We're looking through 14 films with (11-20) faces for a surface energy of 0.49 J/m², with a tolerance of 0.10 J/m². The surface energy of each candidate is calculated with PET-OMat-S in UPET 0.3.1 as we go. So we start from what earlier calculations give for the mean nearest-neighbour distance of each candidate:

```json
[
  {"candidate": "Zr2Hf2C3N(11-20)", "crystal structure": "R-3m", "film": "4.9 Å", "mean nearest-neighbour distance (Å)": 2.24},
  {"candidate": "AlGa4P5(11-20)", "crystal structure": "R3m", "film": "3.8 Å", "mean nearest-neighbour distance (Å)": 2.31},
  {"candidate": "KMgAs(11-20)", "crystal structure": "P6_3mc", "film": "8.9 Å", "mean nearest-neighbour distance (Å)": 2.82},
  {"candidate": "NaNbO3(11-20)", "crystal structure": "R3c", "film": "11.0 Å", "mean nearest-neighbour distance (Å)": 2.00},
  {"candidate": "MgZnTe2(11-20)", "crystal structure": "P3m1", "film": "6.6 Å", "mean nearest-neighbour distance (Å)": 2.67},
  {"candidate": "SrCd2Sb2(11-20)", "crystal structure": "P-3m1", "film": "7.2 Å", "mean nearest-neighbour distance (Å)": 2.96},
  {"candidate": "TaW2C3(11-20)", "crystal structure": "P-6m2", "film": "7.3 Å", "mean nearest-neighbour distance (Å)": 2.12},
  {"candidate": "LaCuGe(11-20)", "crystal structure": "P6_3/mmc", "film": "4.3 Å", "mean nearest-neighbour distance (Å)": 2.61},
  {"candidate": "NiPt(11-20)", "crystal structure": "WC type", "film": "8.0 Å", "mean nearest-neighbour distance (Å)": 2.57},
  {"candidate": "Li2ICl(11-20)", "crystal structure": "R-3m", "film": "10.0 Å", "mean nearest-neighbour distance (Å)": 2.54},
  {"candidate": "NiAg(11-20)", "crystal structure": "WC type", "film": "6.8 Å", "mean nearest-neighbour distance (Å)": 2.50},
  {"candidate": "Li2Zn(11-20)", "crystal structure": "R3m", "film": "5.7 Å", "mean nearest-neighbour distance (Å)": 2.66},
  {"candidate": "ZrTaCN(11-20)", "crystal structure": "R3m", "film": "9.6 Å", "mean nearest-neighbour distance (Å)": 2.16},
  {"candidate": "Al2BiAs(11-20)", "crystal structure": "R3m", "film": "4.3 Å", "mean nearest-neighbour distance (Å)": 2.51}
]
```

Because earlier results for films with (11-20) faces show a larger mean nearest-neighbour distance mostly paired with a lower surface energy, the mean nearest-neighbour distance guides which candidate to try. The search opens with MgZnTe2(11-20), with a surface energy of 0.24 J/m². The result lies below the target. The next candidate therefore has a smaller mean nearest-neighbour distance, namely LaCuGe(11-20) at 2.61 Å, and gives 1.13 J/m². A linear estimate from the last two results suggests a mean nearest-neighbour distance of roughly 2.65 Å. The nearest remaining candidate is Li2Zn(11-20), with 2.66 Å, and it gives 0.49 J/m². Finally, Li2Zn(11-20) comes out at 0.49 J/m², close enough to 0.49 J/m², and we stop after three runs.